The shear strain between [11-20] and [1-100] at which SiC (wurtzite) reaches a target band gap

We look for the shear strain between [11-20] and [1-100] that brings the band gap of SiC (wurtzite) to 2.957 eV within 0.020 eV, using HSE06 in the unnamed code. All structures were relaxed with r2SCAN before these calculations. Only 0, +2.25, +4.5 and +6.75 % are available as settings for the runs.

We start at 0 % and obtain 3.159 eV.

We start at the end of the available settings, and the value comes out too high. The remaining settings all lie on one side, so we take +4.5 % next and find 2.954 eV. This matches the target 2.957 eV within the tolerance, so no further run is needed. The search uses two runs.